This entry determines, by calculations with MACE-MPA-0 in MACE, the biaxial strain in the (001) plane that brings the mean nearest-neighbour distance of ZrHfO4 (Pmmn) to 2.082 Å within 0.002 Å. Calculations are available at the following settings only: -1.6, -0.8, 0, +0.8 and +1.6 %.

The initial run is made at 0 % and gives 2.074 Å. The search has so far produced a value that is too low. Because stretching a crystal usually moves its atoms apart, it proceeds to +1.6 %, where the result is 2.090 Å. From the last two runs, a linear estimate puts the target at about +0.80 %. At +0.8 %, the nearest setting to this, the result is 2.082 Å. This falls within the tolerance of the target, so the search ends.